The question is at which pressure the lattice parameter c of Te2SeO9 (P-3m1) reaches 6.5087 Å, within 0.0100 Å. Calculations with PET-OMat-S in UPET answer it. Runs are available only at the following settings: 0, 4, 8, 12 and 16 GPa.

The search starts at 16 GPa. The value there is 6.3208 Å. It is known that pressure usually shortens the lattice parameters. The value reached so far is too low. The next run therefore uses 8 GPa. Its result is 6.4137 Å. Drawing a straight line through the last two results gives about −0.2 GPa. The closest setting available is 0 GPa. It yields 6.5406 Å. The results at 0 GPa and 8 GPa bracket the target. A run at 4 GPa lies between them. Its value is 6.4714 Å. No available setting meets the target of 6.5087 Å. The two neighbouring settings 0 GPa and 4 GPa bracket it. Both results fall outside the tolerance. The nearest is 0 GPa, which gives 6.5406 Å. Linear interpolation puts the target near 1.8 GPa.